### Finding the pressure that gives GaInP2 (P3m1) a chosen lattice parameter c

For GaInP2 (P3m1), we search for the pressure that brings the lattice parameter c to 6.7247 Å, allowing a deviation of 0.0020 Å. All runs use GFN1-xTB in tblite 0.8.0. Only the following settings are available for runs: 0, 0.5, 1 and 1.5 GPa.

A first calculation at 0 GPa yields 6.7513 Å.

At this stage the value is too high. Physics helps with the next step: pressure usually shortens the lattice parameters. We therefore choose 1 GPa, which gives 6.7256 Å. We have reached the target of 6.7247 Å within the tolerance, which ends the search.